Our question: at what biaxial strain in the (10-10) plane does the band gap of LuYAl2O6 (P-3m1) reach 5.170 eV, within 0.008 eV? We answer it with HSE06@PBE calculations in GPAW. A note on structures. These were relaxed with PBE before the calculations here. Runs are possible at -0.8, 0, +0.8 and +1.6 %, and at no other setting.

We begin with a run at 0 %. It returns 5.283 eV.
We are too high, and one point says nothing about the slope. Next we run at +1.6 %, and get 5.170 eV.
That is within the tolerance, so the search ends.